The aim is to find the biaxial strain in the (001) plane at which the density of Sc2AsPO8 (I-4m2) reaches 4.129 g/cm³, to within 0.008 g/cm³. This is determined from calculations with PBEsol in Quantum ESPRESSO 7.5. Runs can be carried out at -1.5, -0.75, 0, +0.75 and +1.5 %, and nowhere in between.

The search begins at 0 %, which gives 4.049 g/cm³. At this stage the result is too low. It is known that stretching a crystal usually lowers its density, so the search moved to -0.75 %, which gave 4.091 g/cm³. A straight line through the last two runs reaches the target at about -1.43 %. The nearest available setting is -1.5 %, which gives 4.132 g/cm³. That is close enough to the target of 4.129 g/cm³, and the search stops after three runs.

The table below gives every run, in chronological order.

| strain (%) | density (g/cm³) |
|---|---|
| 0 | 4.049 |
| -0.75 | 4.091 |
| -1.5 | 4.132 |